The aim is to find the biaxial strain in the (001) plane that brings the density of Al8Ga2Sb5AsP4 (C2) to 3.847 g/cm³, with a tolerance of 0.006 g/cm³. Runs were done with HSE06 in VASP. Only a fixed set of settings can be used for the runs, namely -1, 0, +1 and +2 %.

The first run, at 0 %, gives 3.892 g/cm³. The value so far is too high. Since stretching a crystal usually lowers its density, the next run uses +2 %, which gives 3.814 g/cm³. A linear estimate from the last two runs puts the target at about +1.2 %. The closest setting available, +1 %, was used and gives 3.851 g/cm³. The result is close enough to the target of 3.847 g/cm³, and three runs were needed in total.